At which pressure does the density of Nb (bcc) come to 9.14 g/cm³, within 0.02 g/cm³? Calculations with PET-OMAD-S in UPET 0.3.1 are used to answer this. Calculations are available only at the following settings: 0, 1.5, 3 and 6 GPa.

Starting at 0 GPa, the result is 8.79 g/cm³. As the result to date is too low, and because pressure raises the density, the search moves to 3 GPa. This gives 8.97 g/cm³. A linear estimate based on the last two runs gives about 5.8 GPa. Taking the nearest available setting, 6 GPa, the result is 9.14 g/cm³. This value is acceptable, being within the tolerance, and the search concludes with three runs in all.